**Selecting among crystals of space group Imm2 by maximum zone-centre phonon frequency without LO shift**

Out of 11 crystals of space group Imm2, one with a maximum zone-centre phonon frequency without LO shift of 366.01 cm⁻¹ is wanted, within 8.00 cm⁻¹. The maximum zone-centre phonon frequency without LO shift of each candidate is calculated separately, with PBE+D3(BJ) in CP2K 2026.2. The following table gives the mean nearest-neighbour distance of the candidates, based on earlier calculations.

| candidate | mean nearest-neighbour distance (Å) |
|---|---|
| GaIn2Sb3 | 2.73 |
| GaIn2Sb2As | 2.63 |
| GaIn2AsN2 | 2.13 |
| LaZnCu | 2.76 |
| AlGa2Sb3 | 2.67 |
| AlGaInP3 | 2.40 |
| GaIn2AsP2 | 2.45 |
| Al2GaSbAs2 | 2.49 |
| AlGa2As3 | 2.46 |
| In3SbP2 | 2.60 |
| Al2InSbAs2 | 2.52 |

Since earlier results for crystals of space group Imm2 mostly pair a larger mean nearest-neighbour distance with a lower maximum zone-centre phonon frequency without LO shift, the mean nearest-neighbour distance of each candidate serves as a guide to its maximum zone-centre phonon frequency without LO shift.

Starting with Al2GaSbAs2, the calculated maximum zone-centre phonon frequency without LO shift is 352.54 cm⁻¹. That is too low. A candidate with a smaller mean nearest-neighbour distance is needed, so AlGa2As3 (2.46 Å) comes next and gives 363.34 cm⁻¹. This is the crystal the search was looking for.